Using PBE as run in SIESTA, calculations are performed for CsCl (CsCl type) at several values of the share of Cl replaced by I until its transverse speed of sound lies within 0.010 km/s of 1.611 km/s. Only the settings 0, 25, 50, 75 and 100 % are available for the runs.

Starting at 25 %, the calculation returns 1.473 km/s. The value lies below the target. Since one run alone does not indicate the direction to take, a second calculation is done at 0 %, which gives 1.615 km/s. This is close enough to the target to end the search, which took two runs in total.